**Matching a wanted formation energy within crystals that contain indium**

Among 10 crystals that contain indium, find one with a formation energy of -2.38 eV/atom (tolerance 0.08 eV/atom). Calculations: PBEsol in ABINIT 10.8.3, one candidate per run.

The mean atomic mass is already known for each candidate:

```json
[
  {"candidate": "Sc2AlIn3N6", "structure": "Pm", "mean atomic mass (u)": 45},
  {"candidate": "In4SbP2N", "structure": "Pmm2", "mean atomic mass (u)": 82},
  {"candidate": "In6PN5", "structure": "Cm", "mean atomic mass (u)": 66},
  {"candidate": "AlGa2InSbP3", "structure": "Pm", "mean atomic mass (u)": 62},
  {"candidate": "ScAlInN3", "structure": "Cm", "mean atomic mass (u)": 38},
  {"candidate": "NaInGeF6", "structure": "F-43m", "mean atomic mass (u)": 36},
  {"candidate": "AlGaIn2O6", "structure": "P-6m2", "mean atomic mass (u)": 42},
  {"candidate": "Sc2GaInSe6", "structure": "P-6m2", "mean atomic mass (u)": 75},
  {"candidate": "AlGa2In3N6", "structure": "P3m1", "mean atomic mass (u)": 50},
  {"candidate": "GaInAsP", "structure": "Cm", "mean atomic mass (u)": 73}
]
```

Among crystals that contain indium, those with a higher mean atomic mass have mostly had a higher formation energy in earlier results. That guides which candidate to try.

Starting with Sc2AlIn3N6: -0.77 eV/atom.

Too high. A lower mean atomic mass should help, so NaInGeF6 (36 u) comes next and yields -2.40 eV/atom.

So this one matches -2.38 eV/atom, and the search ends here.